The question here is at which biaxial strain in the (0001) plane the density of Cd2SeS (P3m1) reaches 5.40 g/cm³, within 0.01 g/cm³. Calculations with PBEsol in GPAW are used to answer it. Runs are possible at -4.5, -3, -1.5 and 0 % and at no other setting.

The search begins at −4.5 %. The result is 5.59 g/cm³. With the result too high, the choice of the next setting follows from the fact that stretching a crystal usually lowers its density. Running −3 % gives 5.49 g/cm³. A linear estimate from the last two runs puts the target at about −1.6 %. We run the nearest available setting, −1.5 %, and get 5.40 g/cm³. This meets the tolerance, and no further runs are needed.